**A search over biaxial strain in the (0001) plane for a given mean nearest-neighbour distance in ZrHf4Se10 (P-3m1)**

The question is at which biaxial strain in the (0001) plane the mean nearest-neighbour distance of ZrHf4Se10 (P-3m1) reaches 2.6579 Å, to within 0.0008 Å. We answer it by calculation with SevenNet-l3i5+D3(BJ) in SevenNet. The calculations are limited to a fixed set of settings, namely -2.4, -1.6, -0.8 and 0 %, and no values in between are available.

Starting at 0 %, we find 2.6742 Å. The value so far is too high. Since stretching a crystal usually moves its atoms apart, the next setting should lie on the side this indicates, and so we take -1.6 %, which gives 2.6635 Å. From a linear estimate based on the last two runs, the target should lie near -2.44 %. The run at -2.4 %, as close as the settings allow, gives 2.6584 Å. That lies within the tolerance of the target, so the search ends here.